Choosing the biaxial strain in the (001) plane for NiPdSiGe (Pm) to reach a set volume per atom

We want to find the biaxial strain in the (001) plane at which NiPdSiGe (Pm) has a volume per atom of 14.83 Å³, allowing a tolerance of 0.03 Å³. The calculations use PBE in SIESTA. The available settings for this search are 0, +1.5, +3 and +4.5 %, so the answer has to be taken from these alone.

The first run, at 0 %, gives 14.62 Å³. With the value too low, the choice of the next setting follows from the fact that stretching a crystal usually gives it more volume. Accordingly, +3 % is tried next, and it yields 15.02 Å³. Drawing a straight line through the two most recent points gives roughly +1.6 % for the target. The closest setting we can use is +1.5 %, and it yields 14.82 Å³. Since this matches the target of 14.83 Å³ within the tolerance, no further runs are needed.